This page records a search for the pressure that gives Bi3Sb2Te5 (R-3m) a lattice parameter c of 42.677 Å, within 0.200 Å. All runs were made with PET-OMat-S in UPET. Runs may be carried out at 0, 1.5, 3, 4.5 and 6 GPa, and at no other settings.

The first run is made at 0 GPa, and 46.551 Å is obtained.

Because pressure usually shortens the lattice parameters, a value that is too high indicates on which side the next setting should lie. The setting 1.5 GPa was taken and yielded 45.491 Å.

Linear estimation from the last two runs points to about 5.5 GPa, so 6 GPa is used as the nearest setting. This yields 42.717 Å.

Since the tolerance is satisfied, the search stops at this point, after three runs.